**Exercise: setting the Debye temperature of BeSe (zinc blende) by changing the share of Se replaced by S**

At which share of Se replaced by S does the Debye temperature of BeSe (zinc blende) reach 450.53 K, within 10.00 K? We answer this with PBEsol calculations in VASP. The settings you can choose from are 0, 25, 50, 75 and 100 %, and nothing in between can be run.

The first run, at 50 %, gives 547.83 K.

Too high so far. Since one run says nothing about the direction, we add a run at 100 %. It gives 713.63 K.

A straight line through the last two runs reaches the target at about 21 %. The nearest available setting is 25 %, which gives 494.76 K.

From a straight line through the last two points, the target should lie near 10 %. The closest setting we can use is 0 %, and there the result is 452.33 K.

The result is within the tolerance, and the search is finished after four runs.